Which of these 11 crystals that contain aluminium has an effective hole mass of 1.973 mₑ, to within 0.080 mₑ? We work through them one at a time with LAK in VASP 6.6.1. Keep in mind that the geometries were taken from an r2SCAN relaxation done beforehand.

Before starting, it helps to have the band gap of each candidate at hand. These values come from earlier calculations:

| candidate | structure | band gap (eV) |
|---|---|---|
| AlGaIn2O6 | Cm | 2.30 |
| GaAlSb2 | Cm | 0.92 |
| Al3Ga5C6 | Pm | 1.23 |
| GaAlAs2 | Cm | 1.82 |
| AlIn2BN4 | I-4 | 2.09 |
| AlGaCdTe4 | I-4 | 2.00 |
| AlGa3InSb5 | R3m | 0.45 |
| AlGa2InO6 | R3 | 3.70 |
| LaYAl2O6 | R3 | 4.76 |
| GaAlP2 | Cm | 2.34 |
| ScAlMgO4 | R3m | 5.22 |

A useful guide for crystals that contain aluminium: in earlier results, a larger band gap mostly came with a larger effective hole mass. We choose candidates with this in mind.

We begin with GaAlAs2 and obtain 0.266 mₑ. The result is below the target. We move to a larger band gap and pick LaYAl2O6 (4.76 eV), which gives 1.986 mₑ. This is within the tolerance, so the search ends with this crystal after two runs.